Finding the pressure that gives BaSrRu2O6 (Imm2) the mean nearest-neighbour distance we want

We want the pressure at which the mean nearest-neighbour distance of BaSrRu2O6 (Imm2) reaches 2.101 Å, within 0.003 Å, and we find it with PBEsol calculations in Quantum ESPRESSO. The runs are limited to 0, 5, 10 and 20 GPa, and nothing in between.

Running first at 10 GPa, we get 2.067 Å. Right now we are too low. Here the physics helps: pressure usually brings the atoms closer together. That points us to 0 GPa, which gives 2.102 Å. So 0 GPa is our answer, with 2.102 Å. It takes two runs to get there.